Mean nearest-neighbour distance of Li (hcp) as a function of biaxial strain in the (11-20) plane

We look for the biaxial strain in the (11-20) plane that brings the mean nearest-neighbour distance of Li (hcp) to 3.0063 Å. A deviation of 0.0050 Å is allowed. The method is SevenNet-l3i5, in SevenNet 0.13.0. Runs are possible only at 0, +1.2, +2.4 and +3.6 %.

The first run is at 0 %. It gives 3.0449 Å.

Run one used an end setting and came out too high. That leaves settings on one side only. Next is +1.2 %, which gives 3.0033 Å.

The result is close enough to 3.0063 Å. The search ends after two runs.